## The band gap of MoS2 (P6_3/mmc) as a function of pressure

The question taken up next concerns MoS2 (P6_3/mmc): which pressure gives it a band gap of 0.737 eV, to within 0.010 eV? It is settled by calculations with rev-vdW-DF2 in VASP 6.6.1. Calculations are available at 0, 1.5, 3 and 4.5 GPa and at no other settings.

The search opens with a run at 0 GPa, which gives 0.845 eV. The first run was placed at one end of the range of settings, and its result came out too high. Only settings on one side are left to try, so the search moves to 3 GPa, which gives 0.649 eV. According to a straight line through the two most recent results, the target lies at about 1.7 GPa. Since the nearest setting available is 1.5 GPa, the next run is made there and gives 0.735 eV. Here the result agrees with the target of 0.737 eV to within the tolerance, and the search closes after three runs.

For reference, the table below lists every run in the sequence in which it was made.

```
pressure (GPa),band gap (eV)
0,0.845
3,0.649
1.5,0.735
```